For SiC (P3m1) I looked for the biaxial strain in the (11-20) plane that gives a volume per atom of 10.26 Å³, accepting a deviation of up to 0.04 Å³. The calculations were done with r2SCAN+D3(BJ)-ATM in the unnamed code. Runs are available only at -1.5, 0, +1.5 and +3 %.

At -1.5 % the result is 10.00 Å³. Status: the value is too low. From physics, stretching a crystal usually gives it more volume. I therefore ran 0 % next, which returned 10.26 Å³. The result is within tolerance of the target, so no further runs are needed. Total: two runs.